This search covers 13 point defects in crystals that contain zinc. The aim is a maximum gap near the Fermi level of 1.754 eV, with a tolerance of 0.100 eV, and the maximum gap near the Fermi level is computed with HSE06 in the unnamed plane-wave code for one candidate at a time. For each candidate, the distance to the site's neighbours is known from previous calculations, as listed below.

| candidate | crystal structure | defect | mean distance to neighbours (Å) |
|---|---|---|---|
| ZnCuAgSnTe4 | I-4 | In-doped, cell of 32 atoms | 2.800 |
| ZnAg2SiO4 | Pc | As-doped, cell of 32 atoms | 2.351 |
| ZnGeP2 | I-42d | Se-doped, cell of 32 atoms | 2.521 |
| ZnGa2O4 | spinel | Cd-doped, cell of 56 atoms | 2.112 |
| Mg2Zn2Hg3Te7 | Cm | 14.3% Sb | 2.769 |
| HgZnTe2 | I-42d | Bi-doped, cell of 32 atoms | 2.778 |
| ZnSiP2 | I-42d | 10% Sn | 2.477 |
| Zn2PN3 | Cmc2_1 | 6.25% Hg | 2.232 |
| ZnS | P6_3mc | C-doped, cell of 32 atoms | 2.201 |
| ZnCu2SiSe4 | Pmn2_1 | 25% Cd | 2.645 |
| ZnSnAs2 | I-42d | Si-doped, cell of 32 atoms | 2.399 |
| ZnCu2GeS4 | Pmn2_1 | Ga-doped, cell of 32 atoms | 2.280 |
| Zn2Sn2Sb3As | C2 | In-doped, cell of 32 atoms | 2.770 |

For point defects in crystals that contain zinc, previous results suggest that the distance to the site's neighbours and the maximum gap near the Fermi level tend to move in opposite directions: a larger distance to the site's neighbours mostly means a smaller maximum gap near the Fermi level. The search makes use of this.

For the first candidate, As-doped ZnAg2SiO4, the result is 0.877 eV.

Since the value is too low, we picked C-doped ZnS, which has a smaller distance to the site's neighbours of 2.201 Å. The result is 1.688 eV.

This crystal meets the target within the tolerance, so no further candidates were needed after two runs.